**Screening films that contain iodine by electron affinity**

Which of 14 films that contain iodine has an electron affinity of 1.040 eV, within 0.100 eV? I calculate the electron affinity with r2SCAN in VASP, one candidate at a time. From earlier calculations, I already have the band gap for every candidate:

| candidate | crystal structure | film | band gap (eV) |
|---|---|---|---|
| Cu2HgI4(101) | I-42m | 16.2 Å | 1.1 |
| RbAuI3(100) | C2/m | 5.9 Å | 0.9 |
| TlI(110) | CsCl type | 5.9 Å | 2.4 |
| La3SiI5(001) | P-1 | 9.1 Å | 0.7 |
| CsAg2I3(001) | – | 12 Å, Ag at the surface | 1.3 |
| Cs2IBr(110) | P4/mmm | 12.4 Å | 4.4 |
| Ca3H2I4(100) | I4/mmm | 4.5 Å | 3.2 |
| Cs2PdI6(100) | I4/mmm | 4.6 Å | 1.1 |
| CaI2(001) | Pnnm | 13.7 Å | 4.2 |
| TlPbI3(110) | Cmcm | 17.5 Å | 2.7 |
| CsI3(001) | Pnma | 5.0 Å | 2.4 |
| Cs2SnI6(111) | Fm-3m | 13.3 Å | 0.7 |
| KMgNiIO6(11-20) | P312 | 10.4 Å | 0.5 |
| BiSeI(010) | Pnma | 8.5 Å | 2.2 |

I chose candidates with this in mind: among films that contain iodine, earlier results show that the electron affinity is mostly smaller where the band gap is larger.

1. Starting with Cu2HgI4(101), I obtain an electron affinity of 4.240 eV.
2. Too high, so next comes Cs2IBr(110) with a larger band gap of 4.4 eV, giving 0.978 eV.

This crystal meets the target of 1.040 eV, which ends the search.